**Crystals of four elements: identification of a crystal with a specified effective electron mass**

The search covers 12 crystals of four elements, with the aim of finding an effective electron mass of 0.09 mₑ (tolerance 0.02 mₑ). Candidates were calculated one after another with SCAN in VASP. Prior to these calculations, the crystal structures were relaxed with rev-vdW-DF2.

The candidates and their band gaps, as obtained in earlier calculations, are as follows.

| candidate | band gap (eV) |
|---|---|
| SnPbTeS (Pmn2_1) | 0.3 |
| ScGe2SbTe5 (P3m1) | 0.4 |
| WMoTe3Se (Imm2) | 0.7 |
| ZnGeSn2O4 (Cm) | 1.3 |
| SnPbNF (Amm2) | 0.7 |
| BiSbTe2S (Cm) | 0.6 |
| Mo4Te2SeS5 (Cm) | 0.7 |
| BiSbSe2S (Cm) | 0.5 |
| WMo3Se4S4 (Pm) | 0.9 |
| WMo2Se2S4 (P3m1) | 0.6 |
| Ge2BiSbTe5 (P3m1) | 0.3 |
| WMoTe3S (Imm2) | 0.4 |

The choice of candidates relied on earlier results for crystals of four elements, in which the effective electron mass is mostly larger where the band gap is larger.

Starting with WMoTe3Se, the effective electron mass comes out as 0.63 mₑ. The value lies above the target. Ge2BiSbTe5, whose band gap is smaller at 0.3 eV, was calculated next and gives 0.10 mₑ. This crystal meets the criterion, and the search stops here.